# Density among crystals of space group R-3

The question addressed here is which of 13 crystals of space group R-3 has a density of 6.31 g/cm³, within 0.20 g/cm³. The density is calculated for one candidate at a time with PBE in VASP. The following table lists the candidates together with their mean atomic mass, which is already known.

```
candidate  mean atomic mass (u)
WSO6                         39
Ta3Nb3Sb2                   133
Ba2BiSbO6                    70
TaNbAg2O6                    59
MgGeO3                       29
Li2TaPO6                     32
Lu4Ti3O12                    54
Al2O3                        20
Cr3MoO12                     28
Ba2TaBiO6                    76
HfMnO3                       56
TiVO3                        29
SnSb7                       121
```

For crystals of space group R-3, the mean atomic mass and the density have been found to rise together in most cases, which informs the selection of the next candidate.

The first candidate is Al2O3, and its density comes out at 3.68 g/cm³. Because this value is below the target, the next calculation concerns HfMnO3, whose mean atomic mass is higher, at 56 u. It returns 7.60 g/cm³. A straight line through the last two results places the target at a mean atomic mass of about 44 u. Among the remaining candidates, WSO6 comes nearest, with 39 u, and gives 6.30 g/cm³. This crystal is therefore the one sought, and the search concludes.